The question is at which pressure the density of AlBAsN (R3m) reaches 4.21 g/cm³, within 0.01 g/cm³. Calculations with PET-OMat-S in UPET answer it. Runs are possible only at the following settings: 0, 2, 4 and 6 GPa.

The search starts at 0 GPa. The result is 4.15 g/cm³. The current value is too low. It is known that pressure raises the density. The next setting is chosen on that basis. The run uses 2 GPa. It gives 4.21 g/cm³. The target of 4.21 g/cm³ is met within the tolerance. The search stops here.